At which pressure does AsI3 (R-3) reach a band gap of 2.150 eV, within 0.020 eV? We answer this with r2SCAN calculations in GPAW 26.7.0. Before these calculations, the crystal structures were relaxed with r2SCAN+D3(BJ). Only the settings 0, 1, 2 and 4 GPa are available for runs.

The first run, at 0 GPa, gives 2.372 eV. Since the opening run used a limiting setting and its value was too high, only one side is left to try. Running 2 GPa next gives 2.063 eV.

A straight line through the last two runs reaches the target at about 1.4 GPa. The nearest available setting is 1 GPa, which gives 2.155 eV. The target of 2.150 eV is thus met within the tolerance after three runs.

Below is every run from this study, in chronological order.

| pressure (GPa) | band gap (eV) |
|---|---|
| 0 | 2.372 |
| 2 | 2.063 |
| 1 | 2.155 |